The question here is which biaxial strain in the (001) plane brings the volume per atom of Zn2BeHgTe4 (C2) to 29.76 Å³, within 0.04 Å³. I ran SevenNet-0 in SevenNet to find it. The available runs cover 0, +0.8, +1.6 and +2.4 % and nothing in between.

Starting at +0.8 %, I obtain 29.50 Å³.

With the value too low, I used what is known from physics: stretching a crystal usually gives it more volume. That pointed me to +2.4 %, and the run gave 29.99 Å³.

By a linear estimate from the last two runs, the target lies near +1.65 %. I run the closest available setting, +1.6 %, and get 29.74 Å³.

This result meets the target within the tolerance, and three runs were enough.